Finding the pressure that gives TiAl (WC type) the wanted minimum optical phonon frequency

What we want is the pressure at which TiAl (WC type) has a minimum optical phonon frequency of 190.55 cm⁻¹, give or take 0.60 cm⁻¹. To find it, we run AM05 calculations in SIESTA. Before guessing, remember that the setting can only be 0, 4, 8 and 12 GPa, because those are the runs we are able to do.

Starting with 0 GPa, the result is 185.08 cm⁻¹. Because the first run used an extreme setting and undershot, every remaining candidate lies on the same side. Next up is 8 GPa, and it comes out at 195.26 cm⁻¹. Put a straight line through the last two results and it crosses the target around 4.3 GPa. The closest setting on offer is 4 GPa, which gives 190.30 cm⁻¹. Here the result is inside the tolerance, and the search is done after three runs.

Here are all the runs from above, listed in the order they were done.

\begin{tabular}{lr}
\hline
pressure (GPa) & min. optical phonon at Γ (cm⁻¹) \\
\hline
0 & 185.08 \\
8 & 195.26 \\
4 & 190.30 \\
\hline
\end{tabular}